Matching a required longitudinal speed of sound within crystals that contain niobium

Which of 11 crystals that contain niobium has a longitudinal speed of sound of 6.263 km/s within 0.070 km/s? Candidates are calculated one at a time with PET-OMAD-S in UPET 0.3.1.

Candidate volumes per atom from earlier calculations are tabulated below.

| candidate | structure | volume per atom (Å³) |
|---|---|---|
| TaNb5N6 | P-62m | 10.4 |
| Ta2Nb2VN5 | P-6m2 | 10.2 |
| NbCo2Rh | P4/mmm | 12.5 |
| Ta3Nb5N8 | Imm2 | 10.4 |
| ZrNbSiC | R3m | 14.8 |
| Zr4NbN5 | R-3m | 11.5 |
| NbV3SiC3 | Immm | 10.8 |
| HfTaNb2N4 | P2/m | 10.7 |
| Hf3Nb2Al3 | P6_3/mcm | 18.5 |
| Ta2NbC3 | C2/m | 11.0 |
| NbRhGe | half-Heusler | 17.2 |

Earlier results for crystals that contain niobium show that a larger volume per atom mostly goes with a lower longitudinal speed of sound. This guides the choice among crystals that contain niobium.

The first candidate is Ta2NbC3, with a longitudinal speed of sound of 6.338 km/s. The last value is too high. Moving to a larger volume per atom, the next candidate is Zr4NbN5, with 11.5 Å³. It gives 7.518 km/s. The rule of thumb fails for Zr4NbN5, whose result moved away from the target. The volume per atom is not the sole influence. Further candidates follow. To bring the value down, a crystal with a larger volume per atom is taken: NbRhGe, at 17.2 Å³. Its result is 5.810 km/s. From a straight line through the two latest results, the target corresponds to a volume per atom of about 15.7 Å³. The next candidate is ZrNbSiC, at 14.8 Å³, with a result of 6.154 km/s. The last value is too low. Moving to a smaller volume per atom, the next candidate is NbCo2Rh, with 12.5 Å³. It gives 6.272 km/s. The target of 6.263 km/s is met by this crystal, and the search stops here.